Calculations with PBE+D3(BJ) in the unnamed plane-wave code, done one candidate at a time, were used to find which of 11 crystals of four elements has a Debye temperature of 548 K, within 10 K.

The volume per atom of each candidate is known from earlier calculations:

| candidate | volume per atom (Å³) |
|---|---|
| Ba2NbAlO6 (Fm-3m) | 12.7 |
| ScInCS (P3m1) | 20.5 |
| YBiS2O (P4/nmm) | 21.1 |
| Ba2LaNbO6 (C2/m) | 16.1 |
| CdBiBrO2 (P2_1/m) | 20.2 |
| ScInSiS (P3m1) | 23.9 |
| Li3AgAuH5 (Imm2) | 9.2 |
| Mg2SiSnO6 (R3) | 10.1 |
| SrHgPBr (Pmm2) | 29.2 |
| Al2PBrCl2 (P2/m) | 26.3 |
| Ba2ScNbO6 (Fm-3m) | 14.0 |

Among crystals of four elements, a larger volume per atom has mostly gone with a lower Debye temperature in earlier results, so the search uses that.

Starting with SrHgPBr, the Debye temperature comes out as 163 K. Below target, so the next candidate has a smaller volume per atom: Ba2ScNbO6 at 14.0 Å³. It gives 545 K. This crystal meets the target within the tolerance. Total: two runs.